## Setting the ionisation energy of Li2BrCl (P4/mmm) through the choice of thickness of a film with (110) faces

For Li2BrCl (P4/mmm), which thickness of a film with (110) faces brings the ionisation energy to 7.881 eV, within 0.007 eV? Each trial is an HSE06@PBE calculation in GPAW. All structures were first relaxed with PBE. The calculations here then started from them. The available settings are 5.3, 10.7, 16 and 21.4 Å. There are no runs at any other setting.

The first run is at 21.4 Å and gives 7.736 eV. We started at one end of the settings and landed too low. So the search continues on the only side left, with 10.7 Å, giving 7.798 eV.

Right direction, too short a step. So we go on to 5.3 Å, which gives 7.882 eV. This lies within the tolerance of the target, and the search is done.